### TiCoSb (half-Heusler): setting in-plane stress by biaxial strain in the (111) plane

This search looks for the biaxial strain in the (111) plane at which the in-plane stress of TiCoSb (half-Heusler) comes to -5.99 GPa, to within 0.60 GPa. PET-OMat-S calculations, run in UPET. We can compute at -2.4, -1.2, +1.2 and +2.4 %, and at no setting in between.

The starting run, at -1.2 %, yields -2.96 GPa. As more stretching needs more tensile stress, a value that is too high calls for a step toward -2.4 %. That run gives -6.30 GPa. This is within tolerance of the target, so the search ends. An interpolation puts exactly -5.99 GPa at roughly -2.29 %.